Which of these 10 crystals of space group P3m1 has an elastic constant C11 of 73 GPa, within 4 GPa? I calculated the elastic constant C11 one candidate at a time with PET-OMAD-S in UPET 0.3.1.

From earlier calculations, the mean nearest-neighbour distance of each candidate is already known:

```json
[
  {"candidate": "ZrSi3Ge3C", "mean nearest-neighbour distance (Å)": 2.23},
  {"candidate": "Si5Ge", "mean nearest-neighbour distance (Å)": 2.36},
  {"candidate": "Ga2BP3", "mean nearest-neighbour distance (Å)": 2.15},
  {"candidate": "Mg3CdSe2S2", "mean nearest-neighbour distance (Å)": 2.50},
  {"candidate": "AlInSbN", "mean nearest-neighbour distance (Å)": 2.16},
  {"candidate": "AlInAs2N4", "mean nearest-neighbour distance (Å)": 2.00},
  {"candidate": "Ga3Bi2Sb", "mean nearest-neighbour distance (Å)": 2.69},
  {"candidate": "Al2GaIn3N6", "mean nearest-neighbour distance (Å)": 2.00},
  {"candidate": "Si2Ge4SnPb", "mean nearest-neighbour distance (Å)": 2.48},
  {"candidate": "AlGaBP3", "mean nearest-neighbour distance (Å)": 2.16}
]
```

Among crystals of space group P3m1, a larger mean nearest-neighbour distance has mostly gone with a lower elastic constant C11 in earlier results, so the search uses that as a guide.

Candidate 1 is AlGaBP3, with an elastic constant C11 of 164 GPa. Too high. Going to a larger mean nearest-neighbour distance, I picked Si2Ge4SnPb (2.48 Å), which gives 97 GPa. That's too high, so next is a crystal with a larger mean nearest-neighbour distance: Mg3CdSe2S2, at 2.50 Å. It gives 71 GPa. This result fits, so this crystal is the answer and the search ends.